We want to know the biaxial strain in the (0001) plane for which the mean nearest-neighbour distance of InN (wurtzite) comes to 2.1833 Å within 0.0010 Å. Calculations with revPBE+D3(BJ), carried out in VASP 6.6.1, will tell us. The calculations in this exercise can only be run at the following settings: 0, +1.5, +3 and +4.5 %.

As a starting point we take +4.5 %, and the result is 2.1978 Å. Since the value is too high and stretching a crystal usually moves its atoms apart, there is no need to test settings on the other side. The next run, at +1.5 %, produces 2.1839 Å. This result is within the tolerance, which completes the search.